At which biaxial strain in the (0001) plane does the in-plane stress of AlGa4As3P2 (R3m) reach -1.66 GPa, within 0.20 GPa? Calculations with PET-OMAD-S in UPET answer this. Calculations can be done for -1, -0.5, +0.5 and +1 % and for no other setting.

At +1 %, the first run yields 1.53 GPa. So far the result is too high. Since more stretching needs more tensile stress, the next run uses -0.5 %. The result is -0.81 GPa. The last two runs, joined by a straight line, hit the target near -1.04 %. The closest available setting is -1 %, which gives -1.65 GPa. This result meets the target. The search stops after three runs.